Which of the 12 crystals that contain sulfur has a formation energy of -0.589 eV/atom? A result within 0.030 eV/atom is accepted, and the formation energy is obtained for each candidate separately from PET-MAD-S 1.6 calculations in UPET.

The following table gives the known mean atomic mass of every candidate.

| candidate | mean atomic mass (u) |
|---|---|
| CdHg3Te2S2 (P4/mmm) | 129.19 |
| Ag4TeS (R-3m) | 98.52 |
| AlInS3 (R32) | 47.60 |
| Cd4TeSe2S (P3m1) | 95.91 |
| Zn4TeSeS2 (Pm) | 66.53 |
| BaAu4S6 (R-3m) | 101.60 |
| Ru2SnSeS2 (Pc) | 77.32 |
| ScAs2S4I (P4/mmm) | 56.24 |
| ZnAg2SnS4 (I-42m) | 66.01 |
| AlAuSeS (I2_12_12_1) | 83.75 |
| Cd6Te5S (P-4m2) | 112.04 |
| MgZn2Hg3S6 (P3m1) | 79.10 |

Among crystals that contain sulfur, a higher mean atomic mass has mostly been found to go with a higher formation energy. The choice of candidates is guided accordingly.

Cd4TeSe2S is calculated first. The result is -0.711 eV/atom. A value below the target calls for a crystal with a higher mean atomic mass. The choice falls on Cd6Te5S (112.04 u), which yields -0.605 eV/atom. The search is concluded here, as this crystal gives the required value.